Among 11 crystals that contain oxygen, we look for one with an elastic constant C11 of 345.85 GPa, to within 10.00 GPa. Candidates are calculated one after another with SevenNet-0+D3(BJ) in SevenNet. Earlier calculations give the formation energy for each candidate, as listed below.

| candidate | structure | formation energy (eV/atom) |
|---|---|---|
| Li6PIO5 | F-43m | -2.210 |
| ScTaGe2O8 | I-4m2 | -2.425 |
| LaNdO3 | P3m1 | -3.506 |
| Cs2CdS2O6 | R-3m | -1.650 |
| Ba2TiPbO6 | Fm-3m | -2.516 |
| MgCdSn2O6 | R3 | -1.889 |
| TaPbSbO6 | F-43m | -1.946 |
| ScAlGa2O6 | R3 | -2.646 |
| K3NaTe2O8 | P-3m1 | -1.504 |
| MgSn5O6 | P4mm | -1.535 |
| Ba2AgSbO6 | I4/m | -1.810 |

The choice is guided by earlier results for crystals that contain oxygen: in these, a higher formation energy mostly comes with a lower elastic constant C11.

We start with Ba2AgSbO6. The result is 168.70 GPa. The value is below the target. The next candidate, ScAlGa2O6, has a lower formation energy of -2.646 eV/atom and yields 349.07 GPa. The tolerance is met, and the search ends with this crystal.